Using VASP and r2SCAN+D4, we sought the biaxial strain in the (100) plane at which the minimum direct gap of NaSbBr2Cl2 (Pm) comes to 2.350 eV, with a tolerance of 0.004 eV. These calculations use structures relaxed with PBE+D3(BJ). Runs are available only at 0, +1, +2 and +3 %.

At 0 %, the starting value is 2.415 eV. With the first run at an extreme setting and its value too high, the search can only continue to one side. +2 % gives 2.349 eV. This lies close enough to the target of 2.350 eV, and the search is complete after two runs.